It is asked at which pressure the minimum direct gap of Ga3AlN4 (Pm) reaches 2.543 eV, within 0.030 eV. The question is answered by calculations with PBEsol in VASP. The settings open to calculation are restricted to 0, 5, 10, 15 and 20 GPa.

A first calculation is made at 0 GPa, giving 2.384 eV.

The first run was made at the outermost setting available, and the value it gave lies below the target. Only settings on one side therefore remain, and the next run is made at 10 GPa, which gives 2.710 eV.

If the last two runs are joined by a straight line, the target is reached at about 4.9 GPa. The nearest setting that can be used is 5 GPa, where the value is 2.554 eV.

With 2.554 eV at 5 GPa, the target is met, and no further runs are needed.

The runs described above are listed in the table below in the order in which they were carried out.

| pressure (GPa) | minimum direct gap (eV) |
|---|---|
| 0 | 2.384 |
| 10 | 2.710 |
| 5 | 2.554 |